The defect formation energy of point defects in crystals that contain indium and a search for a target value

The task: among 10 point defects in crystals that contain indium, find one whose defect formation energy is 2.056 eV, within 0.200 eV. We run PET-OMat-S in UPET for one crystal at a time.

From earlier calculations, each candidate has a known outward shift of the neighbours. The table collects them.

```
candidate   crystal structure                                                defect  mean outward shift of neighbours (Å)
ScAlInN3                 P3m1                          Sc vacancy, cell of 23 atoms                                 0.106
Sc3In2N5                 R-3m             N vacancy (site 3 of 3), cell of 29 atoms                                 0.083
AlIn3As4                 Pmm2     Al-on-In antisite (site 1 of 2), cell of 32 atoms                                -0.148
AlGaIn2Sb4               Pmm2                          In vacancy, cell of 31 atoms                                -0.396
In3BiO6                    R3            In vacancy (site 1 of 3), cell of 29 atoms                                 0.216
AlGa2InAs4               P3m1  As vacancy (next to 1 Al and 3 Ga), cell of 31 atoms                                -0.026
AlGaInP3                 P3m1                          In vacancy, cell of 23 atoms                                -0.202
Al5GaIn2N8               P3m1             N vacancy (site 8 of 8), cell of 47 atoms                                 0.059
In4Sb3As                P-43m                   As-on-In antisite, cell of 32 atoms                                -0.035
In6AsP5                  C222             P vacancy (site 1 of 3), cell of 23 atoms                                -0.117
```

To choose, we use what earlier results show for point defects in crystals that contain indium. Those with a larger outward shift of the neighbours mostly have a higher defect formation energy as well.

First up is the In vacancy in In3BiO6, with a defect formation energy of 5.391 eV. This is too high, so we go to a crystal with a smaller outward shift of the neighbours. That is the As vacancy in AlGa2InAs4, with -0.026 Å. Its result is 2.935 eV. The linear estimate from the last two results is an outward shift of the neighbours of about -0.113 Å. The P vacancy in In6AsP5, at -0.117 Å, is the nearest one left. Its result is 2.102 eV. This is the crystal we were looking for.